Which biaxial strain in the (0001) plane puts the mean nearest-neighbour distance of Sb2S3 (R-3m) at 2.6960 Å, within 0.0020 Å? Calculations with PBE+D3(BJ) in VASP settle it. Runs are only available at -2.4, -1.2, 0, +1.2 and +2.4 %.

At 0 % the result is 2.7048 Å.

The value is too high, and since stretching a crystal usually moves its atoms apart, the next run uses −1.2 %. It gives 2.6947 Å.

Close enough to 2.6960 Å, so that ends the search after two runs.

Between the runs, exactly 2.6960 Å corresponds to about −1.05 % by interpolation.